Target: a transverse speed of sound of 1.4 km/s within 0.1 km/s, among 12 crystals of space group P3m1 that contain sulfur. Each candidate was calculated individually with MACE-MPA-0 using MACE.

The following table lists the known mean atomic mass of each candidate.

```json
[
  {"candidate": "ZnHgS2", "mean atomic mass (u)": 83},
  {"candidate": "Zn5HgTeS5", "mean atomic mass (u)": 68},
  {"candidate": "Zn6TeS5", "mean atomic mass (u)": 57},
  {"candidate": "Zn2Cd2TeS3", "mean atomic mass (u)": 72},
  {"candidate": "Ca2CdHgS4", "mean atomic mass (u)": 65},
  {"candidate": "Mg3HgSe2S2", "mean atomic mass (u)": 62},
  {"candidate": "Mg8Hg4TeSe4S7", "mean atomic mass (u)": 69},
  {"candidate": "Cd6TeSe4S", "mean atomic mass (u)": 96},
  {"candidate": "Mg2ZnS3", "mean atomic mass (u)": 35},
  {"candidate": "MgHg3S2O2", "mean atomic mass (u)": 90},
  {"candidate": "MgCdSeS", "mean atomic mass (u)": 62},
  {"candidate": "LiInS2", "mean atomic mass (u)": 46}
]
```

For crystals of space group P3m1 that contain sulfur, earlier results indicate that the transverse speed of sound tends to be lower when the mean atomic mass is higher. This was used to select the next candidate.

The search starts with MgCdSeS, which gives 2.0 km/s. To lower the result, a candidate with a higher mean atomic mass was selected: MgHg3S2O2, with 90 u. It gives 1.4 km/s. This crystal meets the criterion, and the search stops here.